At which biaxial strain in the (0001) plane does the Fermi velocity of ZnAl (R-3m) reach 14.010 ×10⁵ m/s, within 0.030 ×10⁵ m/s? We answer this with WC calculations in Elk 10.4.9. The crystal structures had been relaxed with PBE before these calculations. You can only run the calculation at the following settings: 0, +1, +2 and +3 %.

Our first run is at 0 %. The result is 14.406 ×10⁵ m/s. Our first run sat at the end of the range of settings, and its value came out too high. Only settings on one side remain, so we try +1 % next, which gives 14.276 ×10⁵ m/s. A linear estimate based on the last two runs points to about +3.0 %. We take the nearest available setting, +3 %, which gives 13.949 ×10⁵ m/s. Since the results at +1 % and +3 % bracket the target, we try +2 %, which lies between them, and get 14.112 ×10⁵ m/s. So +2 % and +3 % bracket the target of 14.010 ×10⁵ m/s, yet neither result is close enough. The nearer one is +3 %, giving 13.949 ×10⁵ m/s. If we draw a straight line between the two results, it reaches the target at roughly +2.6 %.